# Tuning the density of YInN2 (P4/mmm) through the biaxial strain in the (001) plane

The aim is to find the biaxial strain in the (001) plane at which the density of YInN2 (P4/mmm) reaches 6.568 g/cm³, within 0.020 g/cm³. Calculations with PBE in SIESTA are used to answer this. Runs can be performed at -2, -1, 0, +1 and +2 %, and at no settings in between.

The first run, at 0 %, gives 6.761 g/cm³. At this point the result is too high. It is known that stretching a crystal usually lowers its density. This points the search toward +2 %, where the value is 6.582 g/cm³. The value is close enough to the target, and the search ends after two runs.